At which share of C replaced by Si does the density of C (diamond) reach 2.92 g/cm³, within 0.06 g/cm³? This section answers the question with Tersoff calculations in LAMMPS. You may choose only among 0, 62.5, 87.5 and 100 %, since no other settings can be run.

The search begins with a run at 87.5 %, which gives 2.56 g/cm³. The result lies too low. One point alone does not show the trend, so we add a run at 0 %, which yields 3.52 g/cm³.

A straight line through the last two runs reaches the target at about 55 %. The nearest available setting is 62.5 %, which gives 2.90 g/cm³. This is within the tolerance, so the search ends after three runs.